Using VASP at the SCAN+rVV10 level, I search 9 crystals that contain lead for a volume per atom of 23.30 Å³, with a tolerance of 0.40 Å³, calculating one candidate at a time. The following table lists the mean atomic mass of all candidates, which is known beforehand.

\begin{tabular}{lrr}
\hline
candidate & structure & mean atomic mass (u) \\
\hline
PbO & Pbcm & 112 \\
HgPbTe2 & P4/mmm & 166 \\
Si3Ge3PbC & P3m1 & 65 \\
Ba4PbO5 & I4/m & 84 \\
PbS & rock salt & 120 \\
CdPbS2 & P4/mmm & 96 \\
PbS2 & I4/mcm & 90 \\
PbSe & CsCl type & 143 \\
Pb2SeS & P-4m2 & 131 \\
\hline
\end{tabular}

I guide the selection by a trend seen in earlier results for crystals that contain lead: a higher mean atomic mass mostly comes with a larger volume per atom. I begin with Ba4PbO5 and find a volume per atom of 20.22 Å³. The value lies below the target, so I select CdPbS2, with a higher mean atomic mass of 96 u. I find 23.14 Å³. I find the target of 23.30 Å³ met by CdPbS2, with 23.14 Å³, after two runs.